### A search over biaxial strain in the (111) plane for a target strain normal to the plane in AlAs (zinc blende)

For AlAs (zinc blende), we look for the biaxial strain in the (111) plane that gives a strain normal to the plane of −0.504 %, accepting a deviation of 0.050 %. The runs are done with VASP at the PBEsol level. The runs can only be carried out at the following settings: -1, -0.5, +0.5 and +1 %.

We start at −1 % and obtain 0.550 %. Known from physics: a crystal that is stretched in a plane usually gets thinner across it. With the current value too high, the search moves to −0.5 % and obtains 0.273 %. A straight line through the two latest points gives about +0.90 %. We run the nearest available setting, +1 %, and get −0.533 %. At +1 %, with −0.533 %, the target of −0.504 % is met after three runs.